The aim of this series of runs is to find the biaxial strain in the (0001) plane at which the strain normal to the plane of Ta6C2N (P312) reaches -1.2 %, within 0.1 %. Each run is a PBE calculation in the unnamed code. Calculations in this data set can be run only at -1.5, -0.75, +0.75 and +1.5 %, and no intermediate settings are available.

A first calculation at +0.75 % returns -0.6 %.

The value so far was too high, and since a crystal that is stretched in a plane usually gets thinner across it, the search moved to +1.5 %, which gave -1.1 %. That result lies close enough to the target of -1.2 %, and no further runs were needed.